We seek a crystal among 9 chromium-doped crystals that contain silicon with a change in volume per atom of -0.808 %, within 0.090 %. The change in volume per atom is computed for one candidate at a time. The calculations use PBEsol in the unnamed plane-wave code. Each candidate's distance to the site's neighbours was calculated before. The values are listed here.

```json
[
  {"candidate": "Si", "crystal structure": "diamond", "defect": "Cr-doped, cell of 54 atoms", "mean distance to neighbours (Å)": 2.3748},
  {"candidate": "LaFeSi", "crystal structure": "P4/nmm", "defect": "Cr-doped, cell of 24 atoms", "mean distance to neighbours (Å)": 2.4016},
  {"candidate": "Ti2MoSi2", "crystal structure": "P4/mbm", "defect": "Cr-doped, cell of 30 atoms", "mean distance to neighbours (Å)": 2.4896},
  {"candidate": "SiO2", "crystal structure": "P4_2/mnm", "defect": "Cr-doped, cell of 48 atoms", "mean distance to neighbours (Å)": 1.8663},
  {"candidate": "ZrSiO4", "crystal structure": "I4_1/amd", "defect": "Cr-doped, cell of 48 atoms", "mean distance to neighbours (Å)": 1.7362},
  {"candidate": "MoSi2", "crystal structure": "I4/mmm", "defect": "Cr-doped, cell of 27 atoms", "mean distance to neighbours (Å)": 2.5606},
  {"candidate": "SiC", "crystal structure": "P6_3mc", "defect": "Cr-doped, cell of 48 atoms", "mean distance to neighbours (Å)": 1.9355},
  {"candidate": "TaSi2C3", "crystal structure": "P3m1", "defect": "Cr-doped, cell of 48 atoms", "mean distance to neighbours (Å)": 1.9354},
  {"candidate": "FeCo2Si", "crystal structure": "Heusler", "defect": "Cr-doped, cell of 32 atoms", "mean distance to neighbours (Å)": 2.4395}
]
```

For chromium-doped crystals that contain silicon, distances to the site's neighbours and changes in volume per atom mostly move in opposite directions in earlier results. So a larger distance to the site's neighbours points to a smaller change in volume per atom. The choice follows this rule.

The first calculation is for Cr-doped ZrSiO4. It yields 0.963 %. The value is too high. We choose Cr-doped Si, whose distance to the site's neighbours is larger, at 2.3748 Å. It returns 0.116 %. Too high. The next candidate needs a larger distance to the site's neighbours. We take Cr-doped MoSi2, at 2.5606 Å. The result is -1.203 %. Draw a straight line through the last two points. It meets the target near a distance to the site's neighbours of 2.5050 Å. Cr-doped Ti2MoSi2 is closest, at 2.4896 Å, and yields -0.758 %. This crystal is the one we were looking for. The search ends.